### Which strain along [110] under uniaxial stress brings ZrO2 (P4_2/nmc) to the wanted mean nearest-neighbour distance?

Our target is a mean nearest-neighbour distance of 2.100 Å for ZrO2 (P4_2/nmc), within 0.001 Å. We vary the strain along [110] under uniaxial stress and calculate each setting with MACE-MPA-0 in MACE 0.3.16. We restrict the search to 0, +1, +2 and +3 %, since the setup allows runs at these settings only.

Our first run uses 0 % and returns 2.091 Å.

The current value is too low, and stretching a crystal usually moves its atoms apart. The next run therefore uses +2 % and returns 2.098 Å.

The last two runs define a straight line that meets the target at roughly +2.6 %. We take +3 %, the nearest available setting, and obtain 2.100 Å.

That meets the tolerance, and the search for 2.100 Å ends here.